We look among 9 crystals that contain nitrogen for one with a band gap of 2.34 eV, within 0.10 eV. The band gap is calculated with GLLB-SC in GPAW 26.7.0, one candidate after another. The geometries entering these calculations come from an earlier relaxation with PBE. The mean atomic mass of each candidate is already known and is listed in the table below.

| candidate | mean atomic mass (u) |
|---|---|
| Hf2Si3GeN8 (Pm) | 44.71 |
| Ge3Sn3N8 (R3) | 49.01 |
| ZnSnN2 (Pna2_1) | 53.03 |
| NbNO (P2_1/c) | 40.97 |
| GaAl3N4 (Pm) | 25.84 |
| Mg2SiSnN4 (I-4) | 31.43 |
| Ge5SnN8 (F-43m) | 42.42 |
| Zr3Si3N8 (C2) | 33.57 |
| Sn3N4 (I-43d) | 58.88 |

To guide the choice, we rely on earlier results for crystals that contain nitrogen: in these, a higher mean atomic mass is mostly found together with a smaller band gap.

The search opens with Sn3N4, which gives 0.98 eV.

The result lies below the target, and we therefore turn to a crystal with a lower mean atomic mass: ZnSnN2, whose mean atomic mass is 53.03 u. It gives 0.73 eV.

With ZnSnN2 the value moves away from the target, which shows that the mean atomic mass is not the only factor. We carry on with the search. Since the value is too low, we choose Ge5SnN8, which has a lower mean atomic mass of 42.42 u. The calculation yields 2.34 eV.

This is close enough to the target of 2.34 eV, so this is the crystal we set out to find.